One at a time, candidates from 12 crystals that contain zinc are calculated with PBE in Quantum ESPRESSO, until one shows a formation energy of −0.97 eV/atom within 0.08 eV/atom. The candidates and their known mean atomic mass are as follows:

| candidate | structure | mean atomic mass (u) |
|---|---|---|
| ZnPbS2 | R-3m | 84.17 |
| Mg4ZnO5 | C2/m | 24.26 |
| Y2Zn4CoPb4 | Pmm2 | 120.64 |
| Zn3Al2GaIn3O12 | Cm | 40.77 |
| Mg3Zn2O5 | R-3m | 28.37 |
| ZnIn6SiN8 | P3m1 | 55.90 |
| Zn2HgO3 | Cm | 63.22 |
| Zn3CdO4 | R3m | 46.57 |
| MgZn3Si4N8 | R-3m | 27.80 |
| Mg2Zn2CdCuO6 | Cm | 37.61 |
| HfZn2SnO6 | Cm | 52.40 |
| MgZnNF | P-6m2 | 30.67 |

For crystals that contain zinc, earlier results suggest that the formation energy is mostly higher where the mean atomic mass is higher. The choice of candidates follows this trend.

The first candidate is MgZnNF, with a formation energy of −1.23 eV/atom.

Too low, so Zn3Al2GaIn3O12 is tried next, with a higher mean atomic mass of 40.77 u. Its result is −1.88 eV/atom.

The result for Zn3Al2GaIn3O12 moved away from the target, against the rule of thumb, so the mean atomic mass is not all that counts. The search continues. Since the value is too low, the search turns to a higher mean atomic mass, choosing Zn2HgO3 (63.22 u). It gives −0.97 eV/atom.

This crystal is the one that was looked for, so the search ends after three runs.